This section searches for the biaxial strain in the (110) plane that gives TiNbCo4 (F-43m) an in-plane stress of -7.01 GPa, within 1.00 GPa, using PBEsol in VASP. The workflow can run calculations only at -3, -1.5, +1.5 and +3 %.

The first run, at +1.5 %, gives 6.57 GPa.

The next run uses -3 %. It was chosen because the value so far is too high and because more stretching needs more tensile stress. The result is -15.79 GPa.

A linear estimate based on the last two runs points to about -1.2 %. At -1.5 %, the closest setting available, we obtain -7.49 GPa.

That is close enough: -7.49 GPa at -1.5 %. The search is finished after three runs.